The question is which of 12 crystals that contain nickel has a density of states near the Fermi level within 0.03 states/eV per atom of 0.59 states/eV per atom. PBEsol calculations in VASP are done for one candidate at a time.

The table below lists the volume per atom of each candidate, taken from earlier calculations.

\begin{tabular}{lrr}
\hline
candidate & structure & volume per atom (Å³) \\
\hline
TaVNi6 & Pmm2 & 11.4 \\
MnFe2Ni3 & P4/mmm & 10.6 \\
Sc2Ni2Sn & P4/mbm & 16.5 \\
FeNiPd2 & P2/m & 13.0 \\
CrNi4 & I4/m & 10.4 \\
Ni2CuSn & R3m & 12.9 \\
CrNiTeS & P3m1 & 16.0 \\
VNiPt & C2/c & 12.7 \\
AlNi6Pd & P4/mmm & 11.2 \\
YNi2Ge2 & I4/mmm & 15.6 \\
Co4Ni5Pd & P4/m & 11.0 \\
Al5Ni2IrRu2 & P4mm & 12.7 \\
\hline
\end{tabular}

Among crystals that contain nickel, a larger volume per atom has mostly gone together with a lower density of states near the Fermi level in earlier results, and the choice was made accordingly. CrNi4 is calculated first. Its density of states near the Fermi level is 1.23 states/eV per atom. The value is above the target, and YNi2Ge2, with a larger volume per atom of 15.6 Å³, is tried next. It gives 0.65 states/eV per atom. A straight line through the last two results puts the target at a volume per atom of about 16.1 Å³. Of the candidates left, CrNiTeS comes nearest, with 16.0 Å³, and it gives 0.58 states/eV per atom. The result matches the target of 0.59 states/eV per atom, so this is the crystal sought. The search took three runs.